## Pressure as a control on the mean nearest-neighbour distance of TiTaN2 (P-6m2)

For TiTaN2 (P-6m2), the question is which pressure yields a mean nearest-neighbour distance of 2.117 Å within 0.001 Å. Calculations with LDA, carried out in VASP, provide the answer. Calculations are available only at the following settings: 0, 2, 4 and 8 GPa.

We begin at 0 GPa, where the calculation yields 2.134 Å. The current value is too high, and the physics offers a clear guide here: pressure usually brings the atoms closer together. Following this, the search turns to 4 GPa, where the value is 2.126 Å. A straight line through the last two runs reaches the target at about 8.5 GPa. The nearest available setting is 8 GPa, which gives 2.117 Å. With the result now inside the tolerance, the search ends. It required three runs in all.